Search over thickness of a film with (11-20) faces for a target mean nearest-neighbour distance in TaSiC2 (R3m)

Using PET-MAD-S 1.6 in UPET 0.3.1, we searched for the thickness of a film with (11-20) faces that brings the mean nearest-neighbour distance of TaSiC2 (R3m) to 1.8831 Å, with a tolerance of 0.0010 Å. The set of settings we were able to run comprises 4.8, 6.4, 8 and 9.6 Å and nothing else.

A first run at 8 Å yielded 1.9011 Å. The result lay too high. To learn which way to move, we ran a second calculation at 9.6 Å, giving 1.9049 Å. Because the last step had led the wrong way, we reversed direction and ran at 6.4 Å, obtaining 1.8833 Å. This lies within the tolerance, so the search ended here after three runs.